Tuning the ionisation energy of C (diamond) by thickness of a hydrogen-capped film with (111) faces

Target: an ionisation energy of 3.74 eV for C (diamond), within 0.02 eV. Setting varied: thickness of a hydrogen-capped film with (111) faces. Method: r2SCAN+D4 in VASP 6.6.1. Keep in mind that the geometries come from an earlier relaxation with PBEsol. Keep in mind that the calculations are available at 6.2, 8.2, 10.3 and 12.3 Å and at no other settings.

At 12.3 Å, the result is 3.57 eV.

Starting from an extreme setting, the first result was too low. Settings on that side are exhausted by definition, so we move inward to 10.3 Å. The result there is 3.63 eV.

The last step went the right way but not far enough. Going further, to 6.2 Å, gives 3.88 eV.

The target is bracketed by 6.2 Å and 10.3 Å. A run at 8.2 Å, in between, gives 3.73 eV.

That result is close enough to the target, and the search ends.